Finding the strain along [001] under uniaxial stress that gives SiGe3 (P-4m2) the wanted density

At what strain along [001] under uniaxial stress does the density of SiGe3 (P-4m2) come to 4.361 g/cm³ (within 0.005 g/cm³)? To find out, we ran PBE calculations in CP2K. The available settings are 0, +1.5, +3 and +4.5 %, and no others can be run.

At 0 %, the first calculation gives 4.428 g/cm³.

Given that stretching a crystal usually lowers its density, and with the last value too high, the search moves on to +3 %. That run gives 4.359 g/cm³.

With that, the result is inside the tolerance and no further runs are needed.